To settle which biaxial strain in the (001) plane yields an in-plane stress of -2.16 GPa for SnPbTeSe (P4/mmm), within 0.40 GPa, a series of PBE calculations was run in GPAW. Runs are available at -3, -1.5, +1.5 and +3 % and at no other settings.

At +1.5 %, the opening run comes out at 1.59 GPa.

So far the result is too high. Physics offers a guide here: more stretching needs more tensile stress. Following that hint, the next run uses -1.5 % and yields -1.96 GPa. With that, the target of -2.16 GPa is met within the tolerance, and two runs turned out to be enough.